We look for the pressure at which GaB2PN2 (P3m1) has a minimum direct gap of 1.01 eV. A difference of 0.01 eV is allowed. The runs use LDA in SIESTA. We did not relax the structures again. They had been relaxed with PBEsol before. We can only run the calculation at 0, 4, 8, 12 and 16 GPa. No other settings are available.

Our first calculation is at 0 GPa. It yields 0.95 eV.
The first setting lies at the end of the range. Its value is too low. So the search continues on the one side that is left, with 4 GPa. This gives 1.01 eV.
This meets the target. The search is over after two runs.